**Search among crystals that contain mercury for a target volume per atom**

Objective: a volume per atom of 23.60 Å³ ± 0.50 Å³ among 12 crystals that contain mercury. Method: SevenNet-l3i5+D3(BJ) in SevenNet 0.13.0, one candidate per run.

The mean atomic mass is already known for all candidates and is listed as follows.

| candidate | mean atomic mass (u) |
|---|---|
| Mg3HgF8 (Pmmm) | 35 |
| Mg7HgSe2S6 (Cm) | 45 |
| HgIBr (P-4m2) | 136 |
| HgF (I4/mmm) | 110 |
| MgHg4O5 (R3m) | 91 |
| ZnHgSeS (R3m) | 94 |
| Zn2Hg2SeS3 (Pmm2) | 88 |
| Zn2CdHgS4 (P3m1) | 72 |
| ZnHgSe2 (P6_3mc) | 106 |
| MgZn3HgS5 (R3m) | 58 |
| Zn3CdHgS5 (R3m) | 67 |
| Cd3Hg3Se5S (P3m1) | 114 |

In earlier results for crystals that contain mercury, mean atomic masses and volumes per atom mostly moved in the same direction: a higher mean atomic mass, a larger volume per atom. This trend guides the selection here.

The first candidate is Zn3CdHgS5. Its volume per atom comes out as 21.82 Å³. Below target. The next candidate, Zn2CdHgS4, has a higher mean atomic mass of 72 u and returns 22.47 Å³. Since the result is below target, Zn2Hg2SeS3 is chosen for its higher mean atomic mass of 88 u. It gives 23.28 Å³. This crystal meets the target, and no further candidates need to be checked.